This section searches 16 crystals of space group Immm for an effective hole mass of 1.392 mₑ within 0.060 mₑ, calculating one candidate after another with PBEsol in VASP. The table lists the minimum direct gap of each candidate as obtained in earlier calculations.

```
candidate  minimum direct gap (eV)
Y2Sc2InN5                     0.59
Al4InN5                       3.19
Lu2TaNbO8                     2.40
GaIn2N3                       0.40
Ga4InN5                       0.76
SiGeSn2O8                     1.42
Hf2TiSnO8                     1.86
Hf2SiSnO8                     2.05
Hf2GeSnO8                     1.98
Ca5Se4S                       2.18
YSc2Al2N5                     0.73
CsO                           1.78
GeSn3O8                       0.89
Mg5Se4S                       1.78
Hf3SiO8                       2.68
Ba5Se4S                       1.93
```

The choice is guided by earlier results for crystals of space group Immm, in which a larger minimum direct gap was mostly accompanied by a larger effective hole mass.

Starting with CsO, the calculated effective hole mass is 1.509 mₑ.

The result exceeds the target. The next candidate has a smaller minimum direct gap: GeSn3O8 (0.89 eV), giving 1.371 mₑ.

With this result the crystal matches the target of 1.392 mₑ within the tolerance, and the search stops.